A screen of sheets that contain titanium by ionisation energy

Which of 13 sheets that contain titanium has an ionisation energy of 6.338 eV, within 0.090 eV? The ionisation energy is calculated for one candidate at a time, with LDA in GPAW. The structures used here come from an earlier relaxation with PBE+D3(BJ).

For each candidate, the band gap is already available from earlier calculations.

| candidate | form | band gap (eV) |
|---|---|---|
| Ti2CO2 | 2 layers | 0.91 |
| TiSn2S6 | 2 layers | 0.34 |
| TiS3 | single layer | 0.19 |
| Hf2TiS6 | single layer | 0.43 |
| TiNiCl6 | 2 layers | 1.01 |
| TiSnSe4 | 2 layers | 0.00 |
| TiPtSnSe6 | 2 layers | 0.40 |
| ZrTiN2Cl2 | single layer | 1.13 |
| HfTiS4 | single layer | 0.23 |
| TiSnF8 | single layer | 3.91 |
| TiCdCl6 | single layer | 1.92 |
| Hf3TiS8 | 3 layers | 0.47 |
| Hf2TiSnS8 | single layer | 0.36 |

The choice here is guided by earlier results for sheets that contain titanium: a larger band gap mostly comes with a higher ionisation energy.

1. We start with TiPtSnSe6, which gives 5.564 eV.
2. The value falls short of the target, so the next choice is TiNiCl6, whose band gap is larger at 1.01 eV. Its result is 6.984 eV.
3. Next comes Ti2CO2, whose band gap of 0.91 eV is closest to the linear estimate of 0.73 eV. Its result is 7.016 eV.
4. The rule of thumb did not hold for Ti2CO2, whose result lies further from the target. The band gap alone does not decide the outcome, and the search continues. To bring the value down, the search moves to a smaller band gap. With 0.43 eV, Hf2TiS6 is chosen, and it gives 6.280 eV.

This crystal is the one that was looked for, and the search ends here.